At which pressure does the volume per atom of Ge2Pb5C3 (P3m1) reach 23.135 Å³, within 0.050 Å³? Calculations with r2SCAN in GPAW answer this. Calculations can only be carried out at the following settings: 0, 0.5, 1 and 1.5 GPa.

We start at 1.5 GPa. The result is 22.872 Å³. It is known that pressure lowers the volume per atom. Since the value so far is too low, this points the search toward 0.5 GPa, and that setting gives 23.436 Å³. The linear estimate from the last two runs is about 1.03 GPa. The closest setting we can use is 1 GPa, and there the result is 23.135 Å³. This is within the tolerance of the target, so the search ends here.